For SnS (Cmcm), we search for the strain along [010] under uniaxial stress that gives a median optical transition energy of 2.73 eV within 0.01 eV, using SCAN in VASP. The crystal structures come from an earlier relaxation with r2SCAN+rVV10. Runs exist only at the following settings: -1.6, -0.8, 0, +0.8 and +1.6 %.

The search begins at 0 %, which gives 2.78 eV. Since the value is too high and one run gives no direction, the next run goes to -1.6 %. It returns 2.73 eV. This value falls within the tolerance of the target, so the search ends here after two runs.